Finding the biaxial strain in the (0001) plane that gives VWS4 (P-3m1) the wanted density

This memo tracks a search on VWS4 (P-3m1). The biaxial strain in the (0001) plane is varied until the density is 5.76 g/cm³ within 0.02 g/cm³. All runs use PBE+D3(BJ) in VASP 6.6.1. The calculations cover -2, -1, 0, +1 and +2 %. No other settings are available.

Run 1 at 0 % gives 5.94 g/cm³. The last result was too high. The next step follows because stretching a crystal usually lowers its density. It is +2 %, which gives 5.75 g/cm³. This is within the tolerance. The search ends after two runs. Interpolated estimate for exactly 5.76 g/cm³: about +1.89 %.